Which strain along [1-100] under uniaxial stress gives BN (P6_3/mmc) the wanted band gap

Question: which strain along [1-100] under uniaxial stress brings the band gap of BN (P6_3/mmc) to 3.459 eV, within 0.010 eV? Method: rev-vdW-DF2 in VASP 6.6.1. No setting other than 0, +1.2, +2.4 and +3.6 % is open for a run.

The first calculation is done at 0 %. It gives 3.487 eV.
The search began at the end of the range. That first value was too high. So the remaining settings all lie on one side. Next comes +2.4 %, which gives 3.391 eV.
The last two points, joined by a straight line, meet the target at about +0.7 %. The closest setting on offer is +1.2 %. There the value is 3.438 eV.
Between 0 % and +1.2 % there is no further setting. The target of 3.459 eV lies between their two results. Each misses it by more than the tolerance. The closer is +1.2 %, giving 3.438 eV. A linear estimate places the target near +0.7 %.